# Screening crystals of space group P-4m2 for a given minimum optical phonon frequency

Among 12 crystals of space group P-4m2, I searched for one whose minimum optical phonon frequency equals 45.3 cm⁻¹ to within 9.0 cm⁻¹, using PET-MAD-S 1.6 calculations in UPET 0.3.1, one candidate at a time.

The mean nearest-neighbour distance of each candidate is known from earlier calculations and is listed below.

| candidate | mean nearest-neighbour distance (Å) |
|---|---|
| La2InAgSb4 | 3.12 |
| Ga3AgAs2Te2 | 2.56 |
| Al4As3P | 2.43 |
| ScAlAs2 | 2.52 |
| MgZnO2 | 1.97 |
| InBN2 | 1.78 |
| Ba2Hf2H3N3 | 2.26 |
| TiAlN2 | 1.92 |
| Al3Ga3Cu2 | 2.73 |
| ZnSnSe2 | 2.59 |
| Y3AgAs2Te2 | 2.81 |
| Co2BrN | 1.98 |

Earlier results for crystals of space group P-4m2 show that those with a larger mean nearest-neighbour distance mostly have a lower minimum optical phonon frequency. I used this to guide the choice of the next candidate.

The minimum optical phonon frequency of MgZnO2, the first candidate, is 188.4 cm⁻¹.

To bring the result down, I turned to ZnSnSe2, which has a larger mean nearest-neighbour distance of 2.59 Å. Its result is 32.0 cm⁻¹.

The value is below the target. Moving to a smaller mean nearest-neighbour distance, I calculated ScAlAs2, whose mean nearest-neighbour distance is 2.52 Å, and found 72.5 cm⁻¹.

Because this is too high, I picked Ga3AgAs2Te2 next, with a larger mean nearest-neighbour distance (2.56 Å). The calculation yields 32.7 cm⁻¹.

I stopped the search at this point. The results and the search rule put the wanted mean nearest-neighbour distance between 2.52 Å and 2.56 Å, but no untried candidate lies in this interval. Of the crystals I computed, Ga3AgAs2Te2 came closest, at 32.7 cm⁻¹.